Of 9 crystals that contain strontium, which reaches a maximum zone-centre phonon frequency without LO shift of 219 cm⁻¹ (tolerance 20 cm⁻¹)? Each candidate is calculated in turn with SevenNet-l3i5 in SevenNet.

Candidates and their volume per atom from prior calculations:

\begin{tabular}{lr}
\hline
candidate & volume per atom (Å³) \\
\hline
SrTiGaIr (F-43m) & 17.76 \\
Sr2CrGeO6 (P-3m1) & 13.06 \\
SrTiBi2O6 (R32) & 16.54 \\
SrCaMg4Bi4 (P2/m) & 31.87 \\
Ba2SrTi3O9 (Cm) & 13.15 \\
Sr2TiNbO6 (I4/m) & 12.90 \\
Ba2SrSn3O9 (P-3m1) & 14.42 \\
SrNbAl2O6 (I-42m) & 10.29 \\
Sr2TiPbO6 (I4/m) & 13.72 \\
\hline
\end{tabular}

The choice of candidate relies on earlier results for crystals that contain strontium, in which a larger volume per atom mostly came with a lower maximum zone-centre phonon frequency without LO shift.

1. The first candidate, Sr2TiPbO6, gives 704 cm⁻¹.
2. The result is too high. The next candidate is SrCaMg4Bi4, with a larger volume per atom of 31.87 Å³. It gives 214 cm⁻¹.

That matches the target within tolerance. The search ends with this crystal.